Question: which of 8 crystals of space group P2_1/m reaches a formation energy of −0.833 eV/atom, within 0.100 eV/atom? Candidates are taken one by one and calculated with LDA in VASP 6.6.1. The table below collects the mean nearest-neighbour distance for every candidate, as found in earlier calculations.

| candidate | mean nearest-neighbour distance (Å) |
|---|---|
| Si2GeN4 | 1.740 |
| HfGeO4 | 1.850 |
| Ti2CuIr | 2.522 |
| HfTi3Si4 | 2.474 |
| Ni4SiGe3 | 2.289 |
| LaYO3 | 2.259 |
| YBiCl2O2 | 2.450 |
| Ti2CoCu | 2.398 |

To choose among the candidates, we use what earlier results show for crystals of space group P2_1/m: a larger mean nearest-neighbour distance mostly comes with a higher formation energy. Candidate 1 is LaYO3. The calculation gives −3.874 eV/atom. Below the target. Next is Ti2CuIr, with a mean nearest-neighbour distance of 2.522 Å, which is larger. The calculation gives −0.371 eV/atom. A linear estimate through the last two points gives a mean nearest-neighbour distance of about 2.487 Å. The remaining crystal closest to that is HfTi3Si4, at 2.474 Å. It comes out at −0.855 eV/atom. So this crystal meets the target −0.833 eV/atom, and no further candidates need to be checked.